## Search over biaxial strain in the (0001) plane for a target density in Mn2HgIr4Ge (R-3m)

Calculations with PBE in the unnamed plane-wave code were run to find the biaxial strain in the (0001) plane that brought the density of Mn2HgIr4Ge (R-3m) to 16.435 g/cm³ within 0.050 g/cm³. Runs were possible only at -3, -1.5, 0, +1.5 and +3 %.

At 0 %, the initial run yielded 15.967 g/cm³. Because stretching a crystal usually lowers its density, and because the value so far was too low, the search continued with −3 %. This run gave 16.403 g/cm³. This was within the tolerance, and the search ended after two runs.